**Finding the biaxial strain in the (001) plane that gives Na2CO3 (C2/m) a chosen minimum direct gap**

For Na2CO3 (C2/m), we look for the biaxial strain in the (001) plane that gives a minimum direct gap of 3.79 eV, to within 0.01 eV. Each run is a PBEsol calculation in GPAW. The crystal structures used here had been relaxed beforehand with PBE. The choice is restricted to -2.4, -1.2, 0, +1.2 and +2.4 %, since these are the only settings at which a run can be made.

At -1.2 %, the starting point, the result is 3.82 eV.

This is too high, and a single run does not tell us which way to go. A second run at 0 % gives 3.80 eV. This meets the tolerance, and no further runs are needed.